The task was to set the biaxial strain in the (001) plane so that LiCl (rock salt) had an in-plane stress of -0.7 GPa, within 0.1 GPa. Calculations with PBEsol in VASP 6.6.1 answered it. Runs were possible only at -2, -1, +1 and +2 %.

The search began at -2 %, which gave -1.6 GPa. The current value was too low. The next step followed from the fact that more stretching needs more tensile stress. We chose +1 %. It gave 0.7 GPa. From the last two runs, a straight line gave about -0.8 %. We took -1 %, the closest available. It gave -0.8 GPa. The target was -0.7 GPa, and this result fell within the tolerance. The search ended.

The table shows each run in turn, from the first to the last.

| strain (%) | in-plane stress (GPa) |
|---|---|
| -2 | -1.6 |
| 1 | 0.7 |
| -1 | -0.8 |